I searched 9 crystals with the half-Heusler structure that contain silicon for a band gap of 1.3 eV, allowing 0.1 eV either way, calculating one candidate at a time with LDA in Elk. The geometries were relaxed with PBEsol in a separate step before I ran these calculations. For all candidates the mean atomic mass was known beforehand, as listed here.

```
candidate	mean atomic mass (u)
ZrPtSi	104.8
TiNiSi	44.9
HfPtSi	133.9
KAlSi	31.4
NbNiSi	59.9
VNiSi	45.9
HfNiSi	88.4
TiPtSi	90.3
TaNiSi	89.2
```

Among crystals with the half-Heusler structure that contain silicon, the earlier calculations mostly pair a higher mean atomic mass with a larger band gap. I applied this rule only to crystals with the half-Heusler structure that contain silicon when choosing the next candidate. The search began with KAlSi, which gave a band gap of 0.2 eV. To bring the value up, I turned to a crystal with a higher mean atomic mass. That was TiPtSi, at 90.3 u, which gave 0.9 eV. Following a straight line through the last two results leads to a mean atomic mass of about 124.0 u. I ran HfPtSi, the nearest remaining candidate at 133.9 u, and obtained 1.3 eV. With this result within the tolerance, the search is over after three runs, and this is the crystal I was after.